Which of 12 crystals that contain copper reaches a Fermi velocity of 5.09 ×10⁵ m/s, within 0.40 ×10⁵ m/s? To answer this, the Fermi velocity is computed with LDA in FLEUR for one candidate at a time. These calculations start from structures relaxed in a preceding step with PBE+D3(BJ).

The table below gives the mean atomic mass of each candidate, which is available before the search begins.

| candidate | structure | mean atomic mass (u) |
|---|---|---|
| CuCl2 | fluorite | 44.8 |
| CuS | P4/nmm | 47.8 |
| CuBi2 | I4/mmm | 160.5 |
| AlCuO2 | P4/mmm | 30.6 |
| Al2Cu | I4/mmm | 39.2 |
| CuSn2 | I4/mmm | 100.3 |
| AlCuBrN | R3m | 46.1 |
| CuScO2 | P4/mmm | 35.1 |
| ScCuAsCl | R3m | 54.7 |
| CuSe | P4/nmm | 71.3 |
| In2Cu | I4/mmm | 97.7 |
| CuSe | rock salt | 71.3 |

The choice is guided by earlier results for crystals that contain copper, where the Fermi velocity is mostly higher when the mean atomic mass is higher.

1. The search starts with CuCl2, and the calculation gives 1.83 ×10⁵ m/s.
2. This is too low, so the next candidate should have a higher mean atomic mass. The choice is CuSe (P4/nmm), whose mean atomic mass is 71.3 u, and it gives 4.80 ×10⁵ m/s.

This crystal is therefore the one the search was looking for, and the search ends after two runs.